# Target ionisation energy within films with (100) faces

Target: an ionisation energy of 8.96 eV, within 0.10 eV, among 9 films with (100) faces. Candidates are run one by one with vdW-DF-cx in VASP 6.6.1. The structures used here were relaxed with PBEsol in advance.

Known band gap of the candidates, from earlier calculations, is listed below.

| candidate | crystal structure | film | band gap (eV) |
|---|---|---|---|
| KLaTi2O6(100) | I-42m | 10.9 Å | 2.43 |
| ZrO2(100) | P4_2/nmc | 5.4 Å | 2.51 |
| SnPb2TeSe2(100) | Imm2 | 8.7 Å | 0.54 |
| SiSn(100) | Imm2 | 8.4 Å, H-capped | 1.09 |
| YSc2In3N6(100) | – | 10 Å, Y at the surface | 0.26 |
| SiO2(100) | rutile | 4.2 Å | 4.75 |
| CsCNO(100) | Pnma | 11.7 Å | 4.02 |
| HfTiO4(100) | Pmn2_1 | 3.9 Å | 4.27 |
| SnSiO4(100) | P-42_1m | 8.9 Å | 2.01 |

Guide for films with (100) faces, from earlier results: a larger band gap mostly comes with a higher ionisation energy.

CsCNO(100) is run first and yields 5.87 eV. Too low. Next comes SiO2(100), with a larger band gap of 4.75 eV, giving 9.00 eV. With this result the search is complete: this crystal meets 8.96 eV.